The aim is to find, among 10 crystals of space group C2 that contain tellurium, one with a shear modulus of 10.2 GPa within 0.7 GPa. Candidates are calculated one after the other with PET-MAD-S 1.6 in UPET. The volume per atom of each candidate, known from earlier calculations, is listed below.

```
candidate       volume per atom (Å³)
Zn6Te4SeS                     25.888
CuAg3Hg2Sn2Te8                33.109
Ga2Cu2TeS3                    20.586
MgAlInTe2S2                   29.148
In2Ag2Te3S                    31.320
Mg4CdHg5Te10                  34.733
In2Cu2TeSe2S                  24.967
Al2Cu2TeS3                    20.320
AlInHgTe2S2                   29.706
ZnAlInTe2S2                   27.689
```

For crystals of space group C2 that contain tellurium, earlier results indicate that the shear modulus is mostly lower where the volume per atom is larger. The choice of candidates follows this.

The first candidate is Ga2Cu2TeS3, with a shear modulus of 30.9 GPa. This lies above the target. With its larger volume per atom of 34.733 Å³, Mg4CdHg5Te10 is calculated next and gives 10.7 GPa. This crystal meets the target of 10.2 GPa within the tolerance, and the search stops.